Finding the biaxial strain in the (001) plane at which CoNiPt2Si4 (Pm) attains a chosen volume per atom

I sought the biaxial strain in the (001) plane at which the volume per atom of CoNiPt2Si4 (Pm) reaches 13.652 Å³ within 0.030 Å³, using PBE calculations in the unnamed code. Calculations can be carried out only at the following settings: 0, +1.5, +3 and +4.5 %.

My first run used +3 % and gave a value of 14.096 Å³.

The value obtained so far was too high. Since stretching a crystal usually gives it more volume, I chose 0 % as the next setting, which gave 13.656 Å³. This lies within the tolerance around the target of 13.652 Å³, so I ended the search after two runs.